Screening crystals of space group Pmm2 that contain nitrogen for a chosen formation energy

Which of 14 crystals of space group Pmm2 that contain nitrogen has a formation energy of -0.4682 eV/atom, within 0.0500 eV/atom? We calculate the formation energy one candidate at a time with r2SCAN in VASP 6.6.1. Earlier calculations give the volume per atom of each candidate. They are listed below.

| candidate | volume per atom (Å³) |
|---|---|
| AlGaPN | 15.120 |
| NbVN2 | 9.746 |
| AlIn5As4N2 | 22.273 |
| AlGa3P3N | 17.500 |
| AlGaBiN | 19.494 |
| In4SbN3 | 19.159 |
| HfTiNb2N4 | 10.594 |
| HfVMo2N4 | 9.988 |
| Ti2WMoCN | 12.559 |
| AlGaAsN | 16.061 |
| In4SbP2N | 24.662 |
| AlGaSbN | 18.541 |
| Al3Ga3As2N4 | 14.139 |
| HfNb7C2N6 | 10.983 |

We use a trend from earlier results for crystals of space group Pmm2 that contain nitrogen: where the volume per atom is larger, the formation energy is mostly higher.

1. The search begins with AlIn5As4N2. The result is -0.2441 eV/atom.
2. The value is above the target. We move to a smaller volume per atom and try AlGaBiN (19.494 Å³), which gives -0.1220 eV/atom.
3. The result for AlGaBiN moved away from the target, against the rule of thumb. So the volume per atom is not all that counts. We continue. Since the result is too high, the next candidate has a smaller volume per atom: AlGaAsN, at 16.061 Å³, giving -0.4905 eV/atom.

That is the crystal we were after. The search ends.